# Looking through crystals of two elements for a given maximum zone-centre phonon frequency without LO shift

This entry searches 13 crystals of two elements for one with a maximum zone-centre phonon frequency without LO shift of 443.1 cm⁻¹, allowing 10.0 cm⁻¹. I calculate candidates in turn with LDA, using CP2K.

The following table gives the known mean atomic mass for every candidate.

```
candidate            mean atomic mass (u)
GaSb (wurtzite)                      95.7
BP (P6_3/mmc)                        20.9
ZnS (rock salt)                      48.7
Sb2Te3 (Pnma)                       125.3
MnS (rock salt)                      43.5
Si7Sn (Pm)                           39.4
ZrCo2 (cubic Laves)                  69.7
AlAg (P-3m1)                         67.4
SiGe5 (I-4m2)                        65.2
InTe (C2/m)                         121.2
InS (P6_3/mmc)                       73.4
Si5Pb3 (Amm2)                        95.3
YAl3 (Cu3Au type)                    42.5
```

The choice is guided by earlier results for crystals of two elements. In these, crystals with a higher mean atomic mass mostly have a lower maximum zone-centre phonon frequency without LO shift. InTe is calculated first and gives 187.3 cm⁻¹. Too low, so I pick Si5Pb3, whose mean atomic mass is lower at 95.3 u. Its result is 443.3 cm⁻¹. That matches the target of 443.1 cm⁻¹, and the search stops after two runs.